The search looks for the biaxial strain in the (111) plane that brings the Fermi velocity of ZrCu (CsCl type) to 3.041 ×10⁵ m/s within 0.008 ×10⁵ m/s, using PBE calculations in CP2K. The structures were relaxed beforehand with PBEsol. The available settings are -2, -1, 0, +1 and +2 %. Runs at other settings are not possible.

At -1 %, the first calculation gives 3.149 ×10⁵ m/s. To find the direction from a result that is too high, a second run is made at 0 %, giving 3.110 ×10⁵ m/s. A straight line through the last two runs reaches the target at about +1.8 %. The nearest available setting, +2 %, gives 3.026 ×10⁵ m/s. The target is bracketed by 0 % and +2 %. A run at +1 %, in between, gives 3.065 ×10⁵ m/s. The target 3.041 ×10⁵ m/s lies between the results for the neighbouring settings +1 % and +2 %, but neither is within the tolerance. The closest is +2 %, with 3.026 ×10⁵ m/s. A straight line between the two results reaches the target at about +1.6 %.